Goal of this search: a density of 6.83 g/cm³ for Zr2HfNiSi4 (Pm), with a tolerance of 0.01 g/cm³. The setting varied is biaxial strain in the (010) plane. Calculations use MACE-MPA-0 in MACE. Only a limited set of settings is available. It consists of -2.25, -1.5, -0.75 and 0 %.

First try: −2.25 %. This gives 6.94 g/cm³. Our value is too high. Because stretching a crystal usually lowers its density, the search moves toward −0.75 %. That run gives 6.83 g/cm³. That is close enough to 6.83 g/cm³. The search stops after two runs.